**Looking for the right minimum direct gap among crystals of space group Imm2**

There are 11 crystals of space group Imm2 to choose from, and the target is a minimum direct gap of 0.730 eV, within 0.060 eV. Each candidate gets its own HSE06 calculation in VASP 6.6.1. Structural relaxation was done beforehand, with r2SCAN.

Each candidate comes with a known mean atomic mass, shown in the following table.

| candidate | mean atomic mass (u) |
|---|---|
| Al5SbAs4 | 56 |
| Ga5SbAs2P2 | 68 |
| B5SbAs2P2 | 39 |
| Ga3Sb2P | 81 |
| Ga5Sb2As3 | 82 |
| GaInBAs3 | 70 |
| AlGa2As2P | 58 |
| Al5SbAs2P2 | 47 |
| LuYAl2O6 | 41 |
| GaInBN3 | 40 |
| SnPb2Te2Se | 145 |

Earlier results for crystals of space group Imm2 show that those with a higher mean atomic mass mostly have a smaller minimum direct gap, which helps guide the choice.

First up is GaInBN3, with a result of 2.277 eV. Since the value is above the target, GaInBAs3 follows, its mean atomic mass of 70 u being higher. It returns 0.763 eV. This crystal fits, and the search ends here.